# How the pressure sets the volume per atom of LiAlO2 (R-3m)

Using VASP with PBE+D4, we search for the pressure at which the volume per atom of LiAlO2 (R-3m) equals 7.88 Å³ to within 0.01 Å³. Only the following settings can be computed: 0, 1.5, 3 and 4.5 GPa.

A first run at 4.5 GPa gives a value of 7.81 Å³. We know that pressure lowers the volume per atom. With the current value too low, this points to 1.5 GPa as the next setting, and the run there gives 7.96 Å³. By a linear estimate through the last two runs, the target lies near 3.1 GPa. The run at 3 GPa, the nearest available setting, gives 7.88 Å³. Since this falls within the tolerance, the search ends after three runs.